**Screening crystals of space group Pm that contain phosphorus for a target shear modulus**

Among 11 crystals of space group Pm that contain phosphorus, we look for one whose shear modulus lies within 0.50 GPa of 29.05 GPa. The calculations use UPET at the PET-OMAD-S level, one candidate at a time.

The candidates and their formation energy, as found in earlier calculations, are as follows.

| candidate | formation energy (eV/atom) |
|---|---|
| TaNbSbPS2 | -0.7515 |
| Al2GaIn2As3P2 | -0.3224 |
| AlGa3As2P2 | -0.3906 |
| Al3GaSb3P | -0.1794 |
| In4As2PN | -0.0539 |
| Al2In2SbAsP2 | -0.2399 |
| Al2In3AsPN3 | -0.2169 |
| In2AsP | -0.1956 |
| AlGaIn5BP8 | -0.1694 |
| Ga4SbAsP2 | -0.2672 |
| Cu3PS4 | -0.2242 |

The choice of candidate is guided by earlier results for crystals of space group Pm that contain phosphorus: in these, the formation energy and shear modulus mostly move in opposite directions, so a higher formation energy points to a lower shear modulus. For the first candidate, In2AsP, the result is 27.92 GPa. The result lies below the target. We therefore move to a lower formation energy and try Cu3PS4 (-0.2242 eV/atom), which gives 25.13 GPa. This goes against expectation: Cu3PS4 brings the value further from the target, so factors other than the formation energy play a part. The search proceeds. As the value falls short of the target, a crystal with a lower formation energy is chosen next. This is Ga4SbAsP2, at -0.2672 eV/atom, and the result is 37.17 GPa. Drawing a straight line through the two most recent results points to a formation energy near -0.2382 eV/atom. We therefore try Al2In2SbAsP2 (-0.2399 eV/atom) and obtain 28.72 GPa. The value is close enough to 29.05 GPa, so this is the crystal required.